I searched 13 crystals that contain cadmium for a volume per atom of 27.65 Å³ within 0.60 Å³. The volume per atom of each candidate was computed individually with LDA in VASP.

Below, each candidate is listed with its mean atomic mass, which is already known.

| candidate | structure | mean atomic mass (u) |
|---|---|---|
| BeCd3Hg3S7 | R3m | 84 |
| CaCdGe | P-62m | 75 |
| Cd3TeS2 | I4/mmm | 88 |
| Y3CdN | Pm-3m | 79 |
| Cd4TeSe2S | Pm | 96 |
| CaY4CdSe8 | F-43m | 81 |
| Cd4PbSe5 | Imm2 | 105 |
| CaCdSn | P-62m | 90 |
| MgV4CdO8 | F-43m | 33 |
| Mg3Zn4CdS8 | Pm | 44 |
| MnCdO2 | P3m1 | 50 |
| CdHgSeS | P3m1 | 106 |
| Zn5CdO6 | Cm | 45 |

In earlier results for crystals that contain cadmium, those with a higher mean atomic mass mostly had a larger volume per atom. I relied on this when choosing the next candidate. A first calculation for CaCdSn gave 24.58 Å³. To bring the value up, I chose Cd4PbSe5, whose mean atomic mass is higher at 105 u. Its result was 29.12 Å³. From the last two results, a linear estimate pointed to a mean atomic mass of about 100 u. Among the remaining candidates, Cd4TeSe2S was closest, with 96 u, and its result was 27.79 Å³. That places the crystal within the tolerance, and the search among the candidates ended there.